### The pressure at which HfSnSe2S2 (P3m1) reaches a chosen lattice parameter a

Using LDA in GPAW, we calculate the lattice parameter a of HfSnSe2S2 (P3m1) at several values of the pressure until it reaches 3.643 Å, within 0.003 Å. Calculations are available only at 0, 1, 2 and 4 GPa, so the answer has to be chosen from among these settings.

The first run, at 2 GPa, gives 3.627 Å. The result up to now is too low. It is known that pressure usually shortens the lattice parameters, so the setting should be changed in that sense, and we therefore try 1 GPa, obtaining 3.642 Å. With this result inside the tolerance, the search is finished.